**Finding a crystal with a wanted Young's modulus among crystals that contain antimony**

Among 12 crystals that contain antimony, I looked for one with a Young's modulus of 81.31 GPa, within 2.00 GPa, calculating the Young's modulus with PET-OMat-S+D3(BJ) in UPET 0.3.1 for one candidate at a time.

For each candidate, the volume per atom has been calculated previously and is given in the following table.

| candidate | volume per atom (Å³) |
|---|---|
| AlIn3Sb3As (R3m) | 31.757 |
| Al2SbAs (R3m) | 25.875 |
| AlGaSbP (Pmm2) | 24.309 |
| Ga4B2Sb3As3 (P3m1) | 22.473 |
| AlGa3Bi2Sb2 (C2) | 30.512 |
| Ca6SbAsN2 (Fm-3m) | 21.519 |
| Bi2Sb4Te9 (C2/m) | 32.672 |
| MgGeSbAs (I2_12_12_1) | 27.619 |
| Al6SbAs3P2 (Cm) | 22.816 |
| BiSbSe3 (C2/m) | 27.404 |
| InSb3Te4Se2 (Cm) | 29.491 |
| GeSnSb4Se8 (Cm) | 26.162 |

In earlier results for crystals that contain antimony, the volumes per atom and Young's moduli mostly move in opposite directions, a larger volume per atom going with a lower Young's modulus. I used this when choosing among the candidates.

For AlIn3Sb3As, the first candidate, the result was 56.74 GPa. That is too low, so I took a crystal with a smaller volume per atom next: MgGeSbAs, with a volume per atom of 27.619 Å³. It gave 51.21 GPa. Contrary to the rule of thumb, MgGeSbAs moved the result away from the target. The volume per atom clearly does not decide the matter alone, and the search went on. As the value was too low, I moved to AlGaSbP, whose volume per atom of 24.309 Å³ is smaller. It gave 91.61 GPa. On a straight line through the two latest results, the target corresponds to a volume per atom of about 25.153 Å³. Among the remaining crystals, Al2SbAs is closest at 25.875 Å³. It gave 80.88 GPa. This is the crystal I was looking for, so the search ends here.